The aim is the pressure giving Li3Ag2F5 (I4/mmm) a lattice parameter c of 23.893 Å, within 0.020 Å, found by PBEsol calculations in VASP 6.6.1. The computed data cover only the settings 0, 1.5, 3, 4.5 and 6 GPa.

Initially, at 0 GPa, the value is 24.028 Å. With the current value too high, the search moves to 3 GPa, because pressure usually shortens the lattice parameters. This setting gives 23.804 Å. A straight line through the last two runs reaches the target at about 1.8 GPa, and the nearest available setting, 1.5 GPa, gives 23.899 Å. The result matches the target of 23.893 Å within the tolerance, so the search ends after three runs.